Here we search 12 crystals that contain fluorine for a density of 4.7 g/cm³ within 0.1 g/cm³. We run PBEsol calculations in GPAW, one candidate after the other.

Here are the candidates together with their known mean atomic mass.

```
candidate	mean atomic mass (u)
Cs2CaF4 (I4/mmm)	54.56
ScInTl2F6 (Fm-3m)	68.25
MgZnH2F2 (Cmmm)	21.62
HfTiN2F2 (P-4m2)	48.73
Rb4VGaF12 (P-3m1)	38.36
ScF3 (ReO3 type)	25.49
Cs2NaCoF6 (Fm-3m)	46.17
CaMgF4 (P4/mmm)	23.40
Rb2KBiF6 (Fm-3m)	53.30
NbPF (Cmmm)	47.63
MnNiF4 (Cmmm)	31.60
In2BrF (P4/mmm)	82.14
```

Earlier results for crystals that contain fluorine show that those with a higher mean atomic mass mostly have a higher density. We use this to guide the choice.

The search starts at HfTiN2F2, and the density we obtain is 7.7 g/cm³. Since we are above the target, we move to a lower mean atomic mass. The candidate is MgZnH2F2 (21.62 u), and it gives 3.4 g/cm³. A linear estimate from the last two results points to a mean atomic mass near 29.82 u. The closest remaining candidate is MnNiF4 (31.60 u), which gives 4.4 g/cm³. Drawing a straight line through the two latest results, we expect the target at a mean atomic mass of about 34.59 u. We take Rb4VGaF12, at 38.36 u, and obtain 3.8 g/cm³. The result for Rb4VGaF12 moved away from the target, against the rule of thumb. So mean atomic mass is not all that counts, and we carry on with the search. Since we are below the target, we move to a higher mean atomic mass. The candidate is NbPF (47.63 u), and it gives 5.0 g/cm³. A straight line through the last two results puts the target at a mean atomic mass of about 45.31 u. Of the candidates left, Cs2NaCoF6 comes nearest, with 46.17 u, and it gives 4.7 g/cm³. This crystal meets the target of 4.7 g/cm³ within the tolerance, so it is the one we were looking for. The search took six runs.